This experiment determines, with PBEsol in VASP, the biaxial strain in the (001) plane at which K2TaBr6 (Fm-3m) has an in-plane stress within 0.040 GPa of -0.280 GPa. Only the settings -1.5, -0.75, +0.75 and +1.5 % are available for the calculations.

At -0.75 % the first result is -0.174 GPa. The current result is too high. It is known that more stretching needs more tensile stress, so the search moves to -1.5 %, where the value is -0.379 GPa. No setting meets the tolerance. The target of -0.280 GPa lies between the results for the neighbouring settings -1.5 % and -0.75 %, but neither result is close enough. The nearer is -1.5 %, with -0.379 GPa. A straight line between the two results reaches the target at about -1.14 %.